### Which biaxial strain in the (010) plane brings PdPtSi2 (P2_1/m) to the wanted volume per atom?

The task is to find the biaxial strain in the (010) plane that brings the volume per atom of PdPtSi2 (P2_1/m) to 15.00 Å³, within 0.01 Å³. Calculations with PET-OMAD-S in UPET 0.3.1 answer it. At present the workflow accepts just the settings 0, +1.2, +2.4 and +3.6 %.

The first run, at 0 %, gives 14.71 Å³. The current value is too low, and stretching a crystal usually gives it more volume. The next run therefore uses +2.4 % and returns 14.90 Å³.

A linear estimate from the last two runs puts the target near +3.7 %. We run the nearest available setting, +3.6 %, and get 15.00 Å³. This lies within the tolerance, and the search closes after three runs.